For ZrVN2 (P3m1), we look for the biaxial strain in the (0001) plane that brings the volume per atom to 10.296 Å³, allowing a deviation of 0.020 Å³, and we do so by running PBEsol calculations in GPAW. We should keep in mind that runs are possible only at -1, 0, +1 and +2 %.

The first run, at 0 %, gives 10.110 Å³.
To correct a value that is too low, we use the fact that stretching a crystal usually gives it more volume. It points to +1 % as the next setting, for which we find 10.197 Å³.
By a linear estimate from the last two runs, the target should lie at about +2.1 %. The run at +2 %, the nearest setting available, gives 10.304 Å³.
That falls within the tolerance, so no further runs are needed, and the search is complete after three runs.

For reference, the runs discussed above are gathered in the following table in the order in which they were made.

\begin{tabular}{lr}
\hline
strain (\%) & volume per atom (Å³) \\
\hline
0 & 10.110 \\
1 & 10.197 \\
2 & 10.304 \\
\hline
\end{tabular}